## Finding the share of Ti replaced by Zr that sets the volume per atom of TiO (P-62m)

We look for the share of Ti replaced by Zr at which TiO (P-62m) has a volume per atom of 11.47 Å³. A deviation of up to 0.10 Å³ is accepted. Each run is a PBEsol calculation with the unnamed plane-wave code. The list of possible settings is fixed: 0, 16.7, 50, 83.3 and 100 %. Runs at other settings are not possible.

Starting point: 0 %. This gives 10.06 Å³. The opening run used one end of the settings. Its value is below what we want. Only the settings on one side can help now. With 50 %, the result is 11.42 Å³. The result falls within the tolerance. The search is done, with two runs in total.